Sought: a crystal, out of 14 crystals that contain vanadium, whose Debye temperature is within 20.0 K of 347.7 K. Method: PET-OMat-S. Program: UPET. One candidate per run.

The candidates and their volume per atom, taken from earlier calculations:

```
candidate           volume per atom (Å³)
NbVIr2O8 (Cmm2)                     11.2
Li2VTe2 (P-4m2)                     26.7
Zr2VN3 (P-3m1)                      11.1
NbVCrN3 (P-62m)                     10.1
NbVCN (P3m1)                        10.2
TaVW2 (P2/m)                        16.0
TaVCo2 (P4/mmm)                     13.1
Zr2Hf2NbVN6 (P3m1)                  11.3
TaVN2 (Imm2)                         9.9
HfVGe2 (R-3m)                       17.8
TiVMnFe (P4mm)                      12.4
VCrN2 (Pmm2)                         8.3
Nb4VN5 (C2/m)                       10.7
V3O2F4 (Pmn2_1)                     12.1
```

The selection uses a trend seen in earlier results for crystals that contain vanadium: a larger volume per atom mostly comes with a lower Debye temperature. First, NbVCrN3 is calculated, giving 685.4 K. Too high. Moving to a larger volume per atom, HfVGe2 (17.8 Å³) is calculated next and gives 250.3 K. From the last two results, a linear estimate places the target at a volume per atom of about 16.1 Å³. The candidate nearest to this is TaVW2, with a volume per atom of 16.0 Å³. It gives 276.5 K. The straight line through the two latest results reaches the target near a volume per atom of 11.1 Å³. The nearest candidate left is Zr2VN3, at 11.1 Å³, which gives 634.3 K. A straight line through the previous two results gives a volume per atom of about 15.0 Å³ for the target. Next is TaVCo2 (13.1 Å³), the nearest remaining, with 348.3 K. This is within the tolerance of the target, so this crystal is the one sought.